I want to know at what biaxial strain in the (111) plane the mean nearest-neighbour distance of AlAs (zinc blende) comes to 2.4022 Å, within 0.0010 Å, and I determine this from GFN1-xTB calculations run in tblite 0.8.0. The settings open to me are -2, -1, 0, +1 and +2 %. Nothing in between can be run.

At 0 % the result is 2.4158 Å.

Status: the value is too high. From physics, stretching a crystal usually moves its atoms apart. I therefore ran -2 % next, which returned 2.3904 Å.

The straight line through the last two results meets the target at about -1.1 %. At -1 %, the closest setting, the result is 2.4026 Å.

This is close enough to the target of 2.4022 Å, and the search ends after three runs.

All runs from the steps above appear below in chronological order.

| strain (%) | mean nearest-neighbour distance (Å) |
|---|---|
| 0 | 2.4158 |
| -2 | 2.3904 |
| -1 | 2.4026 |